Search over pressure for SiSnPb4 (P3m1). Goal: lattice parameter a = 4.57 Å within 0.01 Å. Runs: PBE, VASP 6.6.1. Runs are available only at 0, 1.5, 3 and 4.5 GPa.

At 0 GPa: 4.72 Å.
Because pressure usually shortens the lattice parameters, a value that is too high calls for a step toward 3 GPa. Run at 3 GPa: 4.57 Å.
The result is close enough to 4.57 Å. Search ends.